We seek the thickness of a film with (100) faces at which NbW8 (I4/mmm) has a mean nearest-neighbour distance of 2.7104 Å. A deviation of 0.0030 Å is accepted. The mean nearest-neighbour distance is calculated with PET-OMat-S, using UPET. Only the settings 4.8, 9.5, 14.3 and 19 Å can be computed. Values between them are not available.

At 14.3 Å, the starting point, the value is 2.6980 Å. So far the value is too low. To learn which way to go, we calculate at 4.8 Å as well. This gives 2.6420 Å.

The value moved away from the target. We therefore turn to 19 Å, on the opposite side. The result is 2.7091 Å. This lies within the tolerance of the target, so the search ends.

The table below lists all runs described above, in the order in which they were made.

```
thickness (Å),mean nearest-neighbour distance (Å)
14.3,2.6980
4.8,2.6420
19,2.7091
```